# A search of crystals of three elements for a specified minimum direct gap

Using HSE06 in VASP 6.6.1, we compute the minimum direct gap of 13 crystals of three elements one by one until a candidate reaches 1.1 eV within 0.2 eV. Before computing these values, we optimize the structures with PBE. The candidates and their known mean atomic mass are as follows.

```
candidate     structure  mean atomic mass (u)
Sr2FeH6           Fm-3m                 26.35
GaAlSb2           P-4m2                 85.06
LaVO4          I4_1/amd                 42.31
Hf3Si3N8           R-3m                 52.27
Si14GePb          P-42m                 42.06
KLiO       half-Heusler                 20.68
TiGeO4             Pmmm                 30.75
YAlO3              R-3c                 32.78
AlAgO2             R-3m                 41.71
Zn6TeSe5           P3m1                 76.23
ZrGeO4            P-4m2                 37.98
AlInO3              R3m                 37.96
K2CO3              C2/c                 23.03
```

The choice of candidates follows a trend seen in earlier results for crystals of three elements. In these, a higher mean atomic mass usually comes with a smaller minimum direct gap.

We start with Hf3Si3N8 and obtain a minimum direct gap of 3.0 eV.

Since the result is too high, the next candidate has a higher mean atomic mass. Zn6TeSe5 (76.23 u) gives 1.4 eV.

A straight line through the last two results puts the target at a mean atomic mass of about 80.72 u. Of the remaining candidates, GaAlSb2 comes closest (85.06 u) and gives 1.1 eV.

This crystal fulfils the criterion, which concludes the search.